At which strain along [001] under uniaxial stress does the minimum direct gap of FeS2 (Pnnm) come to 1.275 eV, within 0.004 eV? I answered this with calculations using LDA in VASP. Only -1.6, -0.8, 0, +0.8 and +1.6 % can be used as settings.

Starting at 0 %, I obtain 1.234 eV. This is below the target, and a single run does not show which way to go, so I made a second run at +0.8 %. It gives 1.256 eV. A linear estimate from the last two points gives about +1.49 %, so I chose the nearest available setting, +1.6 %. This yields 1.273 eV. That is close enough to the target of 1.275 eV, and no further runs were needed.